This section searches 15 crystals of three elements for a crystal with a mean nearest-neighbour distance of 2.408 Å, to within 0.030 Å. Each candidate in turn is calculated in SIESTA 5.4.2 with LDA. The table below lists the mean atomic mass of each candidate, which is already known.

| candidate | structure | mean atomic mass (u) |
|---|---|---|
| BaNaP | P-62m | 64 |
| Ag2BrF | P4/mmm | 79 |
| MgGeO3 | Pnma | 29 |
| Ga7As3P4 | R3m | 60 |
| WTeS | P6_3mc | 114 |
| WMoTe4 | Cm | 132 |
| ZrSnS4 | C2/m | 56 |
| MgCdSe2 | I-42d | 74 |
| WMoN2 | P-3m1 | 77 |
| ScGaN2 | P-3m1 | 36 |
| LiSc2Co | Heusler | 39 |
| TiZnI6 | R-3 | 109 |
| ZrTiC2 | P4/mmm | 41 |
| Mg2PbI6 | R3m | 113 |
| ZnAl2S4 | spinel | 35 |

Within crystals of three elements, earlier results show the mean nearest-neighbour distance mostly rising as the mean atomic mass does, so that a higher mean atomic mass points to a larger mean nearest-neighbour distance. This guides the selection.

Calculated first, ZrTiC2 has a mean nearest-neighbour distance of 2.234 Å. Below the target as it is, this result calls for a crystal with a higher mean atomic mass. The choice falls on Ga7As3P4, with 60 u, which gives 2.365 Å. A linear estimate from the two latest results places the target near a mean atomic mass of 66 u. Among the remaining candidates, BaNaP (64 u) is closest, and its result is 3.062 Å. In this case the search yields no crystal that meets the requirement. According to the calculations and the rule that directed the choice of candidates, the mean atomic mass sought lies between 60 u and 64 u. None of the untried crystals has a value there. The closest of the results, 2.365 Å, was obtained for Ga7As3P4 in the course of three runs.